## Screening crystals that contain gallium for a prescribed band gap

Which of 12 crystals that contain gallium has a band gap of 1.9 eV, within 0.1 eV? Candidates are calculated one at a time with SCAN in GPAW 26.7.0. The structures were not relaxed with the method used here but with PBE.

Below, each candidate is listed with its known mean atomic mass.

| candidate | structure | mean atomic mass (u) |
|---|---|---|
| Ga4Sb3As | P3m1 | 89.9 |
| AlGaCu2O4 | P-3m1 | 36.0 |
| GaBi3Br3 | Pm-3m | 133.8 |
| Al5GaInAs6P | Cm | 57.1 |
| Ga2CdO4 | spinel | 45.1 |
| GaIn2N3 | I-4m2 | 56.9 |
| GaP | zinc blende | 50.3 |
| Sc2AlGaO6 | R3 | 28.3 |
| AlGaIn2Sb4 | P-42m | 101.7 |
| AlGa2As3 | Imm2 | 65.2 |
| GaIn2P3 | P3m1 | 65.4 |
| GaInSbP | I-4m2 | 84.3 |

The choice of candidates is guided by earlier results for crystals that contain gallium. In these, the band gap is mostly smaller when the mean atomic mass is higher.

For GaIn2P3, the first candidate, the band gap is 0.7 eV.

Since the value is too low, Ga2CdO4 is taken next for its lower mean atomic mass of 45.1 u. The result is 2.0 eV.

This value is within the tolerance. The search ends with this crystal, after two runs.